## TiTa2AlC2 (P3m1): finding the right shear strain between [11-20] and [0001] for a target mean nearest-neighbour distance

Goal for TiTa2AlC2 (P3m1): find the shear strain between [11-20] and [0001] at which its mean nearest-neighbour distance reaches 2.2507 Å, within 0.0010 Å. We calculate this with PBEsol in SIESTA. The available settings are limited to 0, +1.12, +2.25 and +3.38 %, and the answer must be sought among these.

Starting point +3.38 %, result 2.2359 Å. First run was at the edge of the available settings, and the value fell short. That leaves only settings on one side to try. Running +2.25 % next: 2.2435 Å. Going by a linear estimate, about +1.2 %. The nearest setting is +1.12 %, giving 2.2512 Å. This falls within the tolerance of the target, and the search ends after three runs.